At which pressure does the lattice parameter c of Na2HgO2 (I4/mmm) reach 13.3119 Å, within 0.0100 Å? rev-vdW-DF2 calculations in CP2K 2026.2 answer this. Runs can be done only at 0, 2.5, 5 and 7.5 GPa.

A first calculation at 0 GPa yields 13.4281 Å.
The value so far is too high. Since pressure usually shortens the lattice parameters, the next setting is 2.5 GPa, which gives 13.3151 Å.
The result is close enough to 13.3119 Å, and the search ends here.